**Searching crystals of space group Fm-3m for one with the wanted transverse speed of sound**

Among 9 crystals of space group Fm-3m, the aim was to find one whose transverse speed of sound is 4.05 km/s, give or take 0.10 km/s. Each candidate was calculated in turn with PBEsol, using the unnamed code. Here are the volumes per atom of the candidates, as known from previous calculations:

| candidate | volume per atom (Å³) |
|---|---|
| Ba2TiMoO6 | 12.7 |
| Cs2SnF6 | 21.3 |
| Na6CdBr8 | 27.6 |
| Ba2TaAlO6 | 12.5 |
| K2NbRuO6 | 12.0 |
| AlRh7 | 13.5 |
| Sc6Ga2O | 18.0 |
| RbKW2O6 | 12.2 |
| ThB12 | 8.3 |

For crystals of space group Fm-3m, previous results suggest that where the volume per atom is larger, the transverse speed of sound is mostly lower. I let that guide the search. I started with Ba2TaAlO6, which came out at 3.69 km/s. That is too low, so the next candidate had a smaller volume per atom: K2NbRuO6, at 12.0 Å³. It gave 4.81 km/s. Being above the target, this pointed towards a larger volume per atom, so I took RbKW2O6 next, with a volume per atom of 12.2 Å³, and got 4.10 km/s. This crystal fits the target, so no further candidates needed checking.